The aim is to find, among 14 crystals of three elements, a crystal whose minimum direct gap is within 0.1 eV of 3.7 eV. Each candidate is calculated in turn with LDA in Quantum ESPRESSO. The structures had been relaxed with rVV10 before these calculations.

Each candidate's mean atomic mass, already known, is listed in the table.

```
candidate	mean atomic mass (u)
WMo3Te8 (P-6m2)	124
AlB5N6 (P-62m)	14
SnPbO2 (P4mm)	89
CdGe2Br6 (P-3m1)	82
Sn2SeS (Pmn2_1)	87
ZnWO4 (P2/c)	52
ZrSeS (P3m1)	67
HgGe2Br6 (P-3m1)	92
ZnWO4 (I4_1/a)	52
WMo3S8 (P-6m2)	61
AlB5P6 (P-62m)	22
AlB3N4 (Amm2)	14
ZnWO4 (C2/c)	52
SrSnO2 (P4mm)	60
```

Previous results for crystals of three elements link a higher mean atomic mass mostly to a smaller minimum direct gap, and the choice is based on this. The first candidate, ZnWO4 (I4_1/a), gives 2.0 eV. Too low. The next candidate has a lower mean atomic mass: AlB5N6, at 14 u, gives 3.7 eV. This is the crystal sought, and the search ends.